# Search over biaxial strain in the (100) plane for a wanted mean nearest-neighbour distance in GaIn2TlTe4 (I222)

For GaIn2TlTe4 (I222), find the biaxial strain in the (100) plane that gives a mean nearest-neighbour distance of 2.8664 Å, within 0.0009 Å. Method PBEsol, program VASP. Choice of setting is restricted to -3.6, -2.4, -1.2 and 0 %.

At 0 % the result is 2.8848 Å.

The result so far is too high, and stretching a crystal usually moves its atoms apart. −2.4 % is therefore next and gives 2.8705 Å.

A straight line through the last two runs reaches the target near −3.1 %. The nearest available setting is −3.6 %, which gives 2.8663 Å.

That meets the target of 2.8664 Å within tolerance after three runs. Search complete.

Each run made so far appears below, in the order it was made.

| strain (%) | mean nearest-neighbour distance (Å) |
|---|---|
| 0 | 2.8848 |
| −2.4 | 2.8705 |
| −3.6 | 2.8663 |